For NaWO3 (cubic perovskite), the pressure is sought at which the volume per atom equals 11.28 Å³ to within 0.03 Å³. The runs use PBEsol in the unnamed plane-wave code. Calculations can be done at -2, -1, 0, 0.3, 0.7, 1.5, 3, 7.5 and 10 GPa and at no other setting.

At −2 GPa, the first run gives 11.74 Å³. It is known that pressure lowers the volume per atom. With the current value too high, the search continues at 0 GPa, which yields 11.63 Å³. The last two runs, joined by a straight line, point to about 6.36 GPa. At 7.5 GPa, the nearest setting available, the result is 11.28 Å³. This agrees with 11.28 Å³ to within the tolerance, and the search is complete.